This section finds, by PET-MAD-S 1.6 calculations in UPET, the pressure at which the lattice parameter c of Co2Pt3Si10 (I4/mmm) comes within 0.0100 Å of 28.7410 Å. Calculations are available only at 0, 1.5, 3, 4.5 and 6 GPa.

Starting at 0 GPa, the value obtained is 28.9461 Å. The result is too high. The next setting, 3 GPa, was taken on the side indicated by the fact that pressure usually shortens the lattice parameters. It gave 28.8392 Å. A straight line through the last two results puts the target near 5.8 GPa. At 6 GPa, the nearest setting available, the value is 28.7344 Å. This is within the tolerance of the target, and the search ends.